## Which of the crystals that contain indium has the desired mean nearest-neighbour distance?

Which of 8 crystals that contain indium has a mean nearest-neighbour distance of 2.402 Å, within 0.020 Å? The mean nearest-neighbour distance is calculated with LDA in Quantum ESPRESSO, one candidate at a time.

Each candidate's mean atomic mass is known from the outset and appears in the table below.

<table>
<tr><th>candidate</th><th>structure</th><th>mean atomic mass (u)</th></tr>
<tr><td>InPt5Si</td><td>P4/mmm</td><td>160</td></tr>
<tr><td>TaInO4</td><td>P-4m2</td><td>60</td></tr>
<tr><td>GaInO3</td><td>P6_3/mmc</td><td>47</td></tr>
<tr><td>InCoCu</td><td>P3m1</td><td>79</td></tr>
<tr><td>GaIn2P3</td><td>Imm2</td><td>65</td></tr>
<tr><td>YInPd2</td><td>Heusler</td><td>104</td></tr>
<tr><td>Sc3InB</td><td>Pm-3m</td><td>52</td></tr>
<tr><td>In2Fe4Co</td><td>R-3m</td><td>73</td></tr>
</table>

Among crystals that contain indium, previous calculations indicate that a higher mean atomic mass usually goes with a larger mean nearest-neighbour distance. This trend informs which candidate to examine next.

The first calculation, for TaInO4, yields 2.009 Å.

Too low, then. Moving to a higher mean atomic mass leads to YInPd2 (104 u), for which the calculation returns 2.866 Å.

The target should lie near a mean atomic mass of 80 u, by a straight line through the last two results. InCoCu has 79 u, the nearest value left. The calculation gives 2.527 Å.

Linear estimation gives a mean atomic mass of about 70 u for the target. Among the candidates left, In2Fe4Co lies nearest at 73 u, and its result is 2.420 Å.

With this value close to 2.402 Å, the search has found its crystal after four runs.